A crystal with a band gap of 4.37 eV, within 0.20 eV, is sought among 10 crystals of four elements. One candidate at a time is calculated with HSE06 in the unnamed code.

For each candidate, the mean nearest-neighbour distance has been calculated before. These values are summarised in the table that follows.

| candidate | mean nearest-neighbour distance (Å) |
|---|---|
| Ba3TiTa2O9 (P-3m1) | 2.181 |
| NaLiCO3 (P6_3/mmc) | 1.659 |
| ZnSnSbP (Cc) | 2.498 |
| BaTiAl2O6 (R32) | 1.904 |
| BaZrAl2O6 (R32) | 1.990 |
| TaMo3CN3 (P3m1) | 1.940 |
| In6Bi2Sb3P (Cm) | 2.757 |
| La2ScAlO6 (C2/m) | 2.024 |
| ScAlGa2O6 (C2/m) | 1.850 |
| ZnBeTeSe (Ima2) | 2.373 |

We rely on a trend found in earlier results for crystals of four elements. A larger mean nearest-neighbour distance there mostly comes with a smaller band gap. This trend informs which candidate to try.

Candidate 1 is Ba3TiTa2O9. Its band gap is 0.00 eV.

The result is below the target. A smaller mean nearest-neighbour distance is chosen next: NaLiCO3, with 1.659 Å, which gives 4.78 eV.

The value lies above the target. The next choice is ScAlGa2O6, with a larger mean nearest-neighbour distance of 1.850 Å. It gives 3.61 eV.

By the search rule and the results so far, the wanted crystal should have a mean nearest-neighbour distance from 1.659 Å to 1.850 Å. Among the untried candidates, none has a mean nearest-neighbour distance in this range. The search therefore ends here. The closest result is 4.78 eV, obtained for NaLiCO3.